Tuning the elastic constant C12 of BaAlGeH (P3m1) by pressure

The aim was to find the pressure at which BaAlGeH (P3m1) has an elastic constant C12 of 54 GPa, to within 1 GPa, using PBEsol calculations in Quantum ESPRESSO. Calculations are available only at 0, 2, 4 and 8 GPa, so the answer is limited to these settings.

Starting at 0 GPa, we obtain 30 GPa.

With the first run at an extreme setting giving too low a value, there was only one way to go, and 2 GPa was run next, giving 36 GPa.

A linear estimate from the last two runs points to about 8.0 GPa. We used 8 GPa, as near to this as possible, and found 54 GPa.

This is within the tolerance, which ends the search after three runs.

A complete list of these runs, in the order in which they were made, is given in the table that follows.

```
pressure (GPa)  C12 (GPa)
0                      30
2                      36
8                      54
```